**Biaxial strain in the (0001) plane required for a target volume per atom in ZnBeSe2 (R3m)**

A target volume per atom of 19.938 Å³, with a tolerance of 0.020 Å³, is set for ZnBeSe2 (R3m). The required biaxial strain in the (0001) plane is located by calculations with PBEsol in VASP. Runs are possible only at the following settings: 0, +0.5, +1 and +1.5 %.

The initial calculation is performed at 0 % and yields 19.643 Å³. The value obtained so far is too low. Since stretching a crystal usually gives it more volume, +0.5 % was run next, and 19.786 Å³ was obtained. A straight line through the last two runs reaches the target at about +1.03 %. The nearest available setting, +1 %, gives 19.930 Å³. With this, 19.938 Å³ is reached within the tolerance, and no further setting is tried.